Searching crystals of two elements for a target formation energy

One at a time, 12 crystals of two elements are calculated with vdW-DF in SIESTA until one reaches a formation energy of −1.662 eV/atom, within 0.200 eV/atom.

From earlier calculations, the candidates have the following volumes per atom:

| candidate | structure | volume per atom (Å³) |
|---|---|---|
| SiO2 | I4_1/amd | 9.1 |
| ZnO | zinc blende | 12.9 |
| ZnO | rock salt | 10.5 |
| MgZn2 | cubic Laves | 16.9 |
| YMg3 | Fm-3m | 24.9 |
| CaF2 | rutile | 16.6 |
| LiMg | CsCl type | 20.6 |
| TaCo | CsCl type | 15.0 |
| CaF2 | fluorite | 14.3 |
| LaAu | Cmcm | 29.2 |
| SiO2 | P3_221 | 12.6 |
| IrO2 | rutile | 11.2 |

Earlier results for crystals of two elements show that a larger volume per atom mostly goes with a higher formation energy. This guides the choice.

For IrO2, the first candidate, the formation energy comes out as −0.987 eV/atom. A smaller volume per atom should lower the result, so SiO2 (I4_1/amd) (9.1 Å³) follows and gives −2.511 eV/atom. A linear estimate gives a volume per atom of about 10.3 Å³ for the target. Among those left, ZnO (rock salt) with 10.5 Å³ is closest, and its value is −1.583 eV/atom. This crystal fits the target, and no further candidates are needed.